Finding the pressure that gives LiO (P6_3/mmc) its target lattice parameter c

This memo tracks a search: for LiO (P6_3/mmc), what pressure brings the lattice parameter c to 7.390 Å within 0.009 Å? Each run uses PBEsol in Quantum ESPRESSO. For this study, runs are limited to 0, 1.5, 3, 4.5 and 6 GPa, with nothing in between.

First up is 0 GPa, giving 7.571 Å. So far the result is too high. We know that pressure usually shortens the lattice parameters, so that points to 3 GPa as the next setting. It gives 7.469 Å. The straight line through the two most recent runs hits the target around 5.3 GPa. At 6 GPa, the nearest available setting, we get 7.384 Å. The search ends here, since this is within the tolerance. Total: three runs.

Here is the full list of runs described above, in order:

| pressure (GPa) | c (Å) |
|---|---|
| 0 | 7.571 |
| 3 | 7.469 |
| 6 | 7.384 |